To find the strain along [100] under uniaxial stress that gives ZrTi7Si8 (Pmmm) a mean nearest-neighbour distance of 2.6075 Å (within 0.0010 Å), I ran a series of PBEsol calculations in VASP. Runs can be set up at -1, 0, +1 and +2 %, but not at any setting other than these.

The first run, at +2 %, gives 2.6021 Å.

At an end of the range, the first value was too low. There is nothing further out to try, so the search steps inward to 0 %, where the value is 2.6144 Å.

A linear estimate based on the last two runs suggests +1.1 %. The closest setting is +1 %, and the calculation there gives 2.6080 Å.

That counts as a match for the target, and the search is finished after three runs.